This section describes a search for the strain along [110] under uniaxial stress at which the calculated minimum direct gap of ScInN2 (P4/mmm) equals 0.55 eV within 0.01 eV. All runs used PBE as implemented in the unnamed plane-wave code. Runs are available at 0, +1.2, +2.4 and +3.6 % and at no other settings.

At 0 %, the calculated value is 0.69 eV. Since the first run was made at an extreme setting and the value obtained was too high, the remaining settings all lie on one side. Of these, +1.2 % is the next, and it gives 0.64 eV. A linear estimate based on the last two points places the target near +3.4 %. We therefore ran at +3.6 %, the closest setting available, and obtained 0.55 eV. With the target of 0.55 eV now matched within the tolerance, the search ends after three runs.